Calculations with PBEsol in the unnamed code, one candidate at a time, should find which of 13 crystals of space group I-4 has a band gap of 1.0 eV within 0.1 eV.

Earlier calculations provide the following values of the volume per atom for the candidates.

```
candidate,volume per atom (Å³)
BeAg2SnSe4,23.799
GaCuHg2Se4,24.861
InAu2BS4,19.340
GaAg2BS4,18.254
CuAg2PS4,19.257
MnGaCu2Te4,26.423
ZnIn2Se4,26.458
Ba2SiGeN4,14.844
CdCu2SiS4,18.726
Lu4GeSnTe2,36.341
GaAgSiSe4,24.564
Hf2NbGaO8,10.617
ScAsO4,22.660
```

Earlier results for crystals of space group I-4 guide the search. In these crystals, the band gap is mostly smaller when the volume per atom is larger. The first candidate, Hf2NbGaO8, gives 3.1 eV. Since the value is too high, we choose InAu2BS4, with a larger volume per atom of 19.340 Å³. The calculation gives 0.0 eV. From a straight line through the last two results, the target corresponds to a volume per atom of about 16.526 Å³. Of the crystals left, Ba2SiGeN4 (14.844 Å³) fits best and returns 2.4 eV. A linear estimate gives a volume per atom of about 17.467 Å³. GaAg2BS4 comes nearest among the remaining candidates, with 18.254 Å³, and its result is 1.6 eV. Joining the last two results by a straight line, we expect the target at a volume per atom of about 20.812 Å³. CuAg2PS4, at 19.257 Å³, lies nearest and gives 1.1 eV. This value meets the target of 1.0 eV, so the search has found its crystal.